Exercise: tuning the uniaxial stress of NaHO (P2_1/m) through the strain along [001] under uniaxial stress

Problem: at which strain along [001] under uniaxial stress does the uniaxial stress of NaHO (P2_1/m) reach -0.173 GPa, within 0.030 GPa? We answer this with calculations using PBE in VASP 6.6.1. Runs are possible only at the settings -1.6, -0.8, +0.8 and +1.6 %.

At +1.6 %, the calculation gives 0.232 GPa. We have a value that is too high. It is known that more stretching needs more tensile stress. That points the search toward +0.8 %. With +0.8 % we obtain 0.113 GPa. The linear estimate is -1.12 %. Of the available settings, -0.8 % is nearest. It yields -0.168 GPa. We are done. The setting -0.8 % gives -0.168 GPa, which meets the target of -0.173 GPa. In total we needed three runs.